## A crystal with a target electron affinity among films with (11-20) faces

The question is which of 12 films with (11-20) faces has an electron affinity within 0.05 eV of 3.25 eV. Calculations with HSEsol in VASP 6.6.1 are made for one candidate after another. Before these calculations, all structures were relaxed with r2SCAN.

The candidates are listed below together with their band gap. Each value is taken from earlier calculations.

```json
[
  {"candidate": "Si2Ge(11-20)", "crystal structure": "P3m1", "film": "7.8 Å, H-capped", "band gap (eV)": 1.81},
  {"candidate": "Pb2TeS(11-20)", "crystal structure": "R-3m", "film": "4.4 Å", "band gap (eV)": 2.08},
  {"candidate": "MgCdSe2(11-20)", "crystal structure": "R-3m", "film": "3.9 Å", "band gap (eV)": 2.11},
  {"candidate": "B3SbAs2(11-20)", "crystal structure": "P3m1", "film": "7.0 Å", "band gap (eV)": 1.05},
  {"candidate": "AlGa4P5(11-20)", "crystal structure": "R3m", "film": "7.7 Å", "band gap (eV)": 1.90},
  {"candidate": "ScAl2InN4(11-20)", "crystal structure": "P3m1", "film": "5.0 Å", "band gap (eV)": 1.98},
  {"candidate": "Al4GaSb5(11-20)", "crystal structure": "R3m", "film": "8.7 Å", "band gap (eV)": 1.32},
  {"candidate": "InN(11-20)", "crystal structure": "wurtzite", "film": "5.4 Å", "band gap (eV)": 1.18},
  {"candidate": "KHgAs(11-20)", "crystal structure": "P6_3/mmc", "film": "9.0 Å", "band gap (eV)": 1.41},
  {"candidate": "GeSnTeSe(11-20)", "crystal structure": "R3m", "film": "6.3 Å", "band gap (eV)": 0.94},
  {"candidate": "AlInAs2(11-20)", "crystal structure": "P3m1", "film": "8.3 Å", "band gap (eV)": 2.11},
  {"candidate": "HgCdTe2(11-20)", "crystal structure": "P3m1", "film": "9.2 Å", "band gap (eV)": 1.77}
]
```

For films with (11-20) faces, earlier results link band gap and electron affinity. Those with a larger band gap mostly have a smaller electron affinity. This relation guides the choice.

The first candidate, GeSnTeSe(11-20), gives 4.19 eV. The result is above the target. The next candidate, Si2Ge(11-20), has a larger band gap of 1.81 eV and gives 3.25 eV. This crystal is therefore the one that was sought.